### Finding the biaxial strain in the (0001) plane that gives Zn2TeSe (R3m) a wanted maximum zone-centre phonon frequency without LO shift

We want to find the biaxial strain in the (0001) plane at which Zn2TeSe (R3m) attains a maximum zone-centre phonon frequency without LO shift of 217.17 cm⁻¹, to within 0.50 cm⁻¹. This is done with a series of calculations using PET-MAD-S 1.6 in UPET. A run is possible at each of -3, -2, -1 and 0 %, and these are the only settings we can use.

Starting at 0 %, we obtain 207.89 cm⁻¹.

The first run already used a setting at one end of the available range, and its value came out too low. Only settings on one side of it are therefore left to try, so the search moves on to -1 %, which gives 208.59 cm⁻¹.

Since the value moved toward the target but fell short, we go on to -2 % and obtain 212.91 cm⁻¹.

From the last two points, a straight line hits the target at about -3.0 %. Running at -3 %, as close as the settings allow, yields 217.08 cm⁻¹.

This meets the target of 217.17 cm⁻¹ within the tolerance, and so the search is finished.